### Selecting a crystal with a target band gap from crystals of space group I-4m2 that contain phosphorus

We searched 9 crystals of space group I-4m2 that contain phosphorus for a crystal whose band gap equals 0.552 eV to within 0.040 eV, calculating one candidate at a time with PBE in CP2K 2026.2. The table below gives the formation energy for each candidate, as obtained in previous calculations.

```
candidate,formation energy (eV/atom)
Al2GaAsP2,-0.53
Ga3As2P,-0.38
Al5SbAs2P2,-0.45
Al3Sb2P,-0.28
In3Sb2P,-0.13
In3SbP2,-0.17
B3Sb2P,0.26
Ga3Sb2P,-0.20
GaSb2As2P,0.18
```

Candidates were selected using the trend found earlier for crystals of space group I-4m2 that contain phosphorus: a higher formation energy mostly came with a smaller band gap. Starting with GaSb2As2P, we obtained 0.000 eV. The next candidate, In3Sb2P, was chosen for its lower formation energy of −0.13 eV/atom, because the previous value was too low. It gave 0.000 eV. As the last result was too low, the search moved to a lower formation energy and took Ga3As2P (−0.38 eV/atom), giving 0.543 eV. This matched the target of 0.552 eV within the tolerance, so this crystal was the one being looked for.